Minimum direct gap of CsCl (CsCl type) as a function of pressure

HSE06@PBE calculations in GPAW 26.7.0 locate the pressure that gives CsCl (CsCl type) a minimum direct gap of 6.522 eV, within 0.007 eV. The crystal structures come from an earlier relaxation with PBEsol. We can run calculations only at 0, 0.5, 1, 1.5 and 2 GPa.

A first calculation at 1 GPa returns 6.578 eV. The value exceeds the target. A single run gives no direction, so we try 1.5 GPa next and get 6.542 eV.

The linear estimate from the last two runs puts the target near 1.78 GPa. We run the closest setting, 2 GPa, and get 6.507 eV. This search ends without a qualifying setting. The neighbouring settings 1.5 GPa and 2 GPa bracket the target of 6.522 eV, and neither falls within the tolerance. The closest result belongs to 2 GPa, at 6.507 eV. Linear interpolation between the two results gives about 1.79 GPa for the target.